This section searches 8 crystals of two elements for a maximum zone-centre phonon frequency without LO shift of 604.3 cm⁻¹ ± 20.0 cm⁻¹. Calculations use PBE+D3(BJ) in GPAW 26.7.0, one candidate at a time.

Each candidate is listed with its known mean atomic mass.

```
candidate         mean atomic mass (u)
BeCl2 (Ibam)                      26.6
BeBr2 (Ibam)                      56.3
HfS3 (P2_1/m)                     68.7
MgI2 (CdI2 type)                  92.7
WSe2 (P6_3/mmc)                  113.9
BeF2 (Ibam)                       15.7
PtSn2 (P-3m1)                    144.2
BeI2 (Ibam)                       87.6
```

Earlier results for crystals of two elements show that those with a higher mean atomic mass mostly have a lower maximum zone-centre phonon frequency without LO shift. This guides the choice of candidates.

For WSe2, the first candidate, the calculation gives 306.9 cm⁻¹. Too low. Next candidate with a lower mean atomic mass: BeBr2 (56.3 u), result 593.5 cm⁻¹. The crystal sought has been found, after two runs.